Finding the share of Cd replaced by Zn that gives Cd4TeSeS2 (Pm) its desired lattice parameter b

Calculations with PET-MAD-S 1.6, performed in UPET, are used to locate the share of Cd replaced by Zn at which Cd4TeSeS2 (Pm) has a lattice parameter b of 4.112 Å, within 0.020 Å. Calculations are available only at the following settings: 0, 37.5, 50, 75 and 100 %.

Starting at 75 % gives a value of 4.054 Å. The value falls short of the target. Since one point alone gives no direction, a further run follows at 50 %, yielding 4.107 Å. That is close enough to the target of 4.112 Å, so the search stops after two runs.